Finding the biaxial strain in the (001) plane that gives Al2In4SbAs5 (Cm) a target density

The goal is a density of 4.999 g/cm³, within 0.008 g/cm³, for Al2In4SbAs5 (Cm), and the setting we vary is the biaxial strain in the (001) plane. All runs use r2SCAN in VASP. Only the settings -1.5, -0.75, 0, +0.75 and +1.5 % are available for runs, so the search is limited to these.

A first run at −0.75 % comes out at 5.117 g/cm³.
Our current value is too high. Physics points the way here: stretching a crystal usually lowers its density. Following that, we moved to +0.75 % and obtained 5.037 g/cm³.
From a straight line through the previous two points, the target should lie at roughly +1.46 %. Running at the nearest setting, +1.5 %, gives 5.000 g/cm³.
This lies within the tolerance of the target, so the search ends here, after three runs.

Taken together, the calculations above make up the following sequence of runs.

```
strain (%),density (g/cm³)
-0.75,5.117
0.75,5.037
1.5,5.000
```